Using SIESTA 5.4.2 with PBE+D3(BJ), I determine which of 12 crystals that contain aluminium has a volume per atom of 22.5 Å³, to within 0.8 Å³, by calculating one candidate after another. For every candidate I already have the mean atomic mass:

```
candidate	structure	mean atomic mass (u)
LaAlO3	R-3c	43
Al2In3Bi2As3	R3m	104
Al4Te2SeS	P3m1	59
Al2SbAs	P3m1	63
Al2Ga2As3P	Cm	56
LuAl2GaO6	C2/m	39
AlGaIn2Sb3As	Amm2	96
Al6AsP5	P-4m2	33
Al2SbP	P3m1	52
AlInBiAs	R3m	106
Al4Sb3As	P-43m	69
Al6SbAsP4	Cm	40
```

For crystals that contain aluminium, earlier results show the mean atomic mass and the volume per atom mostly rising together: a higher mean atomic mass, a larger volume per atom. I choose the candidates with this in mind.

For the first candidate, AlGaIn2Sb3As, the result is 30.6 Å³. The value is above the target. I move to Al2SbAs, whose mean atomic mass is lower (63 u), and obtain 26.2 Å³. Drawing a straight line through the last two results gives a mean atomic mass of about 35 u for the target. Of those left, Al6AsP5 is closest, at 33 u. The result is 20.9 Å³. I estimate with a straight line through the last two results that the target lies at a mean atomic mass of about 42 u. The nearest remaining candidate, LaAlO3 (43 u), gives 11.0 Å³. For LaAlO3, the value went the wrong way, contrary to the rule of thumb, so the mean atomic mass does not decide everything. I go on. Since the result falls short of the target, I choose Al4Te2SeS, with a higher mean atomic mass of 59 u. It yields 26.7 Å³. The linear estimate points to a mean atomic mass of about 55 u. I take Al2Ga2As3P, whose mean atomic mass of 56 u is nearest among the remaining ones, and get 22.6 Å³. With this crystal the target is met, and I end the search after six runs.